### Searching crystals of space group Pmmm that contain bromine for a chosen volume per atom

Among 11 crystals of space group Pmmm that contain bromine, we look for one with a volume per atom of 45.4 Å³, within 0.6 Å³. We calculate candidates one by one with PET-MAD-S 1.6 in UPET 0.3.1. The table lists the mean atomic mass of each candidate, which we already know.

```
candidate	mean atomic mass (u)
KLiPdBr4	67.4
Y2PBrCl2	59.9
CsPbI2Br	134.8
ZnCd2Br4F2	72.0
KAgPdBr4	81.9
CsPbIBrCl	116.5
Sc2PBr2Cl	52.7
CsSnI2Br	117.1
CsCdI2Br	115.8
RbPbIBrCl	107.0
Cs2Pb2Br3Cl3	102.6
```

For crystals of space group Pmmm that contain bromine, earlier results link a higher mean atomic mass to a larger volume per atom in most cases. We let this steer the search.

1. We start with ZnCd2Br4F2, whose volume per atom comes out at 28.7 Å³.
2. Since the value lies below the target, we move to a higher mean atomic mass and take CsPbI2Br, at 134.8 u. It yields 45.6 Å³.

So this is the crystal we want. The search takes two runs in total.